SiGeSn2 (Pmm2): the biaxial strain in the (001) plane that gives a chosen volume per atom

At which biaxial strain in the (001) plane does the volume per atom of SiGeSn2 (Pmm2) reach 26.626 Å³, within 0.060 Å³? Calculations with LDA in the unnamed plane-wave code answer this. Calculations can be done at -2, -1, 0, +1 and +2 % and at no other setting.

The first run, at 0 %, gives 26.907 Å³. It is known that stretching a crystal usually gives it more volume. With the current value too high, the search continues at -1 %, which yields 26.611 Å³.

This agrees with 26.626 Å³ to within the tolerance, and the search is complete. By interpolation between the runs, exactly 26.626 Å³ corresponds to about -0.95 %.